**Finding a crystal with a given estimated Vickers hardness among crystals of space group Pm**

The task is to find, among 15 crystals of space group Pm, one with an estimated Vickers hardness of 6.70 GPa to within 0.20 GPa. I run MACE-MPA-0 in MACE 0.3.16 for one candidate after another.

I list below the known bulk modulus of the candidates, as obtained in earlier calculations.

| candidate | bulk modulus (GPa) |
|---|---|
| Ga3InSb3P | 49 |
| Ga3In5Sb4P4 | 53 |
| GaIn5SbAs4P | 50 |
| Si3Sn3N8 | 137 |
| Al3GaP2N2 | 104 |
| Ga3InSbAs2P | 52 |
| AlGa2BP3N | 75 |
| Ga5In3N8 | 127 |
| AlGa2As2P | 77 |
| AlGa3P2N2 | 85 |
| Al2In2AsP3 | 78 |
| AlGaSbP | 66 |
| AlGa2InSb3P | 49 |
| Al2GaIn3Sb3As3 | 50 |
| Ga2B2Sb3As | 70 |

Earlier results for crystals of space group Pm show that those with a higher bulk modulus mostly have a higher estimated Vickers hardness. I use this to choose the next candidate.

1. The first candidate is Al3GaP2N2, with an estimated Vickers hardness of 7.33 GPa.
2. Too high, so I move to a lower bulk modulus and pick AlGa3P2N2 (85 GPa). The result is 6.70 GPa.

That matches the target of 6.70 GPa within the tolerance, and I stop after two runs.